# Searching calcium-doped crystals for a target maximum gap near the Fermi level

Target: a maximum gap near the Fermi level of 1.99 eV ± 0.10 eV, among 10 calcium-doped crystals. Each maximum gap near the Fermi level is calculated individually with PBE in the unnamed code.

The change in volume per atom of each candidate is known from earlier calculations:

| candidate | crystal structure | defect | change in volume (%) |
|---|---|---|---|
| Cs3La3Si2I4 | Cc | Ca-doped, cell of 24 atoms | −0.145 |
| LuYSe2F2 | R-3m | Ca-doped, cell of 24 atoms | 0.785 |
| MgMnTe2 | P-4m2 | Ca-doped, cell of 32 atoms | 1.598 |
| EuY2Se4 | I-42d | Ca-doped, cell of 28 atoms | 0.389 |
| SrZrAg2Te4 | Cmm2 | Ca-doped, cell of 32 atoms | −1.820 |
| Sr2NiTeO6 | I4/m | Ca-doped, cell of 50 atoms | −0.528 |
| BaSb2O6 | P-31m | Ca-doped, cell of 54 atoms | −2.146 |
| LiC | Immm | Ca-doped, −1% biaxial strain in the (001) plane, cell of 64 atoms | 1.816 |
| LuScSi2O7 | C2 | Ca-doped, cell of 44 atoms | 2.239 |
| NaLaO2 | I4_1/amd | Ca-doped, cell of 32 atoms | 1.618 |

Among calcium-doped crystals, a larger change in volume per atom has mostly gone with a larger maximum gap near the Fermi level in earlier results. The search uses this to pick candidates. We start with Ca-doped NaLaO2. Its maximum gap near the Fermi level comes out as 2.94 eV. Since the value is too high, we choose Ca-doped LuYSe2F2, whose change in volume per atom is smaller at 0.785 %. The result is 1.93 eV. This crystal matches the target of 1.99 eV, and the search ends after two runs.